We want to find the strain along [0001] under uniaxial stress at which ScInN2 (R-3m) has a band gap of 1.937 eV, to within 0.008 eV. The calculations use PBE in FLEUR. Calculations can be done at -0.75, 0, +0.75 and +1.5 % and at no other settings.

The first run, at +0.75 %, gives 1.824 eV. That is too low, and one run cannot tell us which way to go, so we try +1.5 % next. It gives 1.767 eV. A linear estimate from the last two points puts the target near −0.74 %, so we run at −0.75 %, the closest setting, and get 1.932 eV. This is within the tolerance, and no further runs are needed.